# Matching a target basal-plane lattice thermal conductivity at 300 K within crystals that contain antimony

To find which of 11 crystals that contain antimony has a basal-plane lattice thermal conductivity at 300 K of 14.6 W/(m K) within 1.0 W/(m K), candidates are calculated one at a time with PBEsol in VASP.

Earlier calculations give the Debye temperature of each candidate, as listed below.

| candidate | structure | elastic Debye temperature (K) |
|---|---|---|
| AlGa2Sb3 | I-4m2 | 263.20 |
| InAlSb2 | P-4m2 | 231.21 |
| GaAlSb2 | P-4m2 | 267.21 |
| LiMgSb | P6_3mc | 250.30 |
| NaLi2LaSb2 | P-3m1 | 297.72 |
| ZnSnSb2 | I-42d | 214.89 |
| Al5Sb3P2 | R3m | 339.56 |
| Al2BSbP2 | P3m1 | 477.76 |
| Ca3Sb2 | P-3m1 | 219.58 |
| Al4Sb2AsP | I-42m | 341.22 |
| Al3Ga2InSb6 | P3m1 | 247.84 |

In earlier results for crystals that contain antimony, Debye temperature and basal-plane lattice thermal conductivity at 300 K have mostly risen together, a higher Debye temperature going with a higher basal-plane lattice thermal conductivity at 300 K. This helps decide which candidate to try.

The calculation for Ca3Sb2, the first candidate, gives 2.2 W/(m K). The result is below the target. The next candidate, GaAlSb2, has a higher Debye temperature of 267.21 K and gives 33.9 W/(m K). On a straight line through the two latest results, the target corresponds to a Debye temperature near 238.21 K. Next is InAlSb2, the closest of those left at 231.21 K. It gives 14.1 W/(m K). This is the crystal the search was looking for, found after three runs.